# Setting the strain along [1-100] under uniaxial stress to hit a target band gap for LaGaO3 (R-3c)

The band gap of LaGaO3 (R-3c) should come to 5.48 eV, within 0.01 eV. I searched for the strain along [1-100] under uniaxial stress that does this, using HSE06 in the unnamed plane-wave code. The structures were relaxed with r2SCAN before these calculations. The calculations can only be done at 0, +1.2, +2.4 and +3.6 %, so those are the values to pick from.

First I tried +2.4 %. The result was 5.30 eV.
The value was too low. With one point I didn't know the direction, so I tried 0 %. That gave 5.47 eV.
This lies within the tolerance of the target. The search took two runs.